# Screening films with (11-20) faces for a target ionisation energy

Which of 11 films with (11-20) faces reaches an ionisation energy of 5.43 eV, within 0.04 eV? revPBE calculations in GPAW test one candidate at a time. The structures were relaxed beforehand with PBEsol, a different method.

Each candidate's band gap, taken from earlier calculations:

| candidate | crystal structure | film | band gap (eV) |
|---|---|---|---|
| Ga2AsP(11-20) | P3m1 | 7.8 Å | 1.651 |
| VInC2(11-20) | R3m | 6.8 Å | 0.206 |
| In2AsP(11-20) | P3m1 | 4.2 Å | 1.973 |
| CdPbSeS(11-20) | R3m | 8.1 Å | 1.319 |
| Ga2InSbP2(11-20) | P3m1 | 8.1 Å | 0.915 |
| Zn2PI(11-20) | R3m | 6.0 Å | 2.151 |
| AlN(11-20) | wurtzite | 7.8 Å | 2.834 |
| BN(11-20) | wurtzite | 10.2 Å | 4.084 |
| Si2GeSn(11-20) | R3m | 6.1 Å, H-capped | 1.546 |
| Al2GaP3(11-20) | P3m1 | 5.8 Å | 0.435 |
| Pb2SeS(11-20) | R-3m | 4.3 Å | 1.689 |

Earlier results for films with (11-20) faces show that a larger band gap mostly goes with a higher ionisation energy, which guides the choice.

First up is BN(11-20), at 6.57 eV. This is too high. The next candidate should have a smaller band gap. Zn2PI(11-20), at 2.151 eV, gives 5.44 eV. With this result the search has found its crystal, after two runs.